At what pressure does the lattice parameter b of WMoTe4 (Cm) reach 3.469 Å, to within 0.003 Å? This question is addressed here by calculations with PBE+D3(BJ) in GPAW 26.7.0. The set of settings at which calculations were possible is limited to 0, 1, 2, 3 and 4 GPa.

The search begins at 0 GPa, where the value obtained is 3.499 Å. At this stage the result is too high. It is known that pressure usually shortens the lattice parameters, and the search therefore moves to 1 GPa. This setting gives 3.485 Å.

A linear estimate from the last two runs places the target near 2.1 GPa. The closest setting that can be used is 2 GPa, and there the value is 3.471 Å. This lies within the tolerance around the target of 3.469 Å, and the search ends after three runs.

The complete sequence of runs is given in the table that follows, beginning with the earliest.

| pressure (GPa) | b (Å) |
|---|---|
| 0 | 3.499 |
| 1 | 3.485 |
| 2 | 3.471 |